Which strain along [110] under uniaxial stress brings the mean nearest-neighbour distance of BaZrO3 (cubic perovskite) to 2.265 Å, within 0.001 Å? Rigid-ion Morse calculations in LAMMPS are made at several settings to find out. The available settings are limited to -2.4, -1.6, -0.8 and 0 %.

The run at −1.6 % comes first and gives 2.258 Å. It is known that stretching a crystal usually moves its atoms apart. The value so far being too low, 0 % was chosen next and gave 2.272 Å.

A linear estimate points to roughly −0.80 %, so the next run is at the nearest setting, −0.8 %. It gives 2.265 Å. The value is close enough to the target, so no further run is needed. The search took three runs.